**The shear strain ε_xy that gives CdS (zinc blende) a chosen band gap**

At which shear strain ε_xy does the band gap of CdS (zinc blende) reach 1.45 eV? A deviation of 0.01 eV is allowed. The runs use r2SCAN in the unnamed plane-wave code. The settings at which a calculation may be performed are restricted to 0, +0.29, +0.57, +0.86, +1.14, +1.43, +1.71 and +2 %.

The first result is 1.51 eV. It comes from the run at +0.86 %. The value is too high. With one run, the direction is open. A second run at +1.71 % yields 1.47 eV.

A linear estimate puts the target near +2.13 %. The nearest setting available is +2 %. There the result is 1.45 eV. This result is within the tolerance. In total the search used three runs.